## Finding the biaxial strain in the (010) plane that gives NiPt3Si2Ge2 (Pm) a chosen mean nearest-neighbour distance

The task is to find the biaxial strain in the (010) plane at which NiPt3Si2Ge2 (Pm) has a mean nearest-neighbour distance of 2.4071 Å. A result within 0.0007 Å counts. We use PBE in VASP 6.6.1. The available settings are -0.8, 0, +0.8 and +1.6 %. No values in between can be computed here.

We start at 0 %. The result is 2.4119 Å.

We are too high at the moment. Recall that stretching a crystal usually moves its atoms apart. This points us to −0.8 %, which gives 2.4075 Å. That is within the tolerance, so the search ends.